This section describes a search among 10 crystals of space group R-3m for a volume per atom of 17.21 Å³, with a tolerance of 0.40 Å³. Calculations are performed with PBE in GPAW, one candidate at a time. The following table gives the known mean atomic mass of every candidate.

<table>
<tr><th>candidate</th><th>mean atomic mass (u)</th></tr>
<tr><td>Zr2CN</td><td>52</td></tr>
<tr><td>NaInF4</td><td>36</td></tr>
<tr><td>Ga5Bi</td><td>93</td></tr>
<tr><td>TiTaSi2</td><td>71</td></tr>
<tr><td>LiBiS2</td><td>70</td></tr>
<tr><td>HgPSe2</td><td>97</td></tr>
<tr><td>Al2Cu5Ag</td><td>60</td></tr>
<tr><td>KCu4As2</td><td>63</td></tr>
<tr><td>TiTaB2</td><td>63</td></tr>
<tr><td>CdPbTe2</td><td>144</td></tr>
</table>

For crystals of space group R-3m, it is known from earlier results that a higher mean atomic mass is mostly accompanied by a larger volume per atom. This trend is used to select the next candidate.

1. As the first candidate, Ga5Bi is calculated, and its volume per atom comes out as 23.28 Å³.
2. This result is above the target, so a crystal with a lower mean atomic mass is taken next: TiTaB2, whose mean atomic mass is 63 u. It gives 11.89 Å³.
3. Drawing a straight line through the last two points, the target should sit near a mean atomic mass of 77 u. TiTaSi2 is nearest among those left, with 71 u, and comes out at 16.80 Å³.

The search was concluded without a match after three runs. Based on the results obtained and the rule used to guide the search, the sought crystal is expected to have a mean atomic mass between 71 u and 93 u, but none of the untried candidates falls within this range. The closest result was obtained for TiTaSi2, with 16.80 Å³.